We determine, with PBE+D3(BJ) in VASP 6.6.1, the strain along [1-100] under uniaxial stress at which Al2Se3 (P-3m1) attains a minimum direct gap of 1.110 eV to within 0.008 eV. The accessible settings are restricted to 0, +0.8, +1.6 and +2.4 %.

The run at 0 % returns 1.127 eV.

An end setting was tried first, and its result exceeded the target. Settings on one side are left, so +0.8 % is run next, yielding 1.086 eV.

Settings 0 % and +0.8 % are neighbours whose results enclose the target of 1.110 eV. Neither is within tolerance, so no setting qualifies. The closest result, 1.127 eV, comes from 0 %. A linear estimate places the target at about +0.33 %.